This search looked among 11 crystals of two elements for one with a density of 2.7 g/cm³, within 0.6 g/cm³. Candidates were calculated one after another using PBE in VASP 6.6.1.

The mean atomic mass of every candidate was already known and is listed below.

```
candidate         mean atomic mass (u)
Cu5Pd (C2/m)                      70.7
Si3P4 (I-43d)                     29.7
ReW3 (Pm-3n)                     184.4
AlCu (P3m1)                       45.3
Li2Al (Cmcm)                      13.6
NiS (NiAs type)                   45.4
SiPb2 (Imm2)                     147.5
Au5Pt (C2/m)                     196.7
Si3C (R-3m)                       24.1
W5N6 (P6_3/mcm)                   91.2
VCo2 (CdI2 type)                  56.3
```

In earlier results for crystals of two elements, those with a higher mean atomic mass mostly also had a higher density, and this trend guided the search.

1. First, ReW3 was calculated, giving 19.3 g/cm³.
2. The value exceeded the target, so the search moved to a lower mean atomic mass, taking Li2Al (13.6 u). It gave 1.4 g/cm³.
3. From the last two results, a straight line pointed to a mean atomic mass of about 26.0 u. The remaining crystal closest to this was Si3C, with 24.1 u. Its result was 2.7 g/cm³.

This was the crystal that had been looked for, and the search ended after three runs.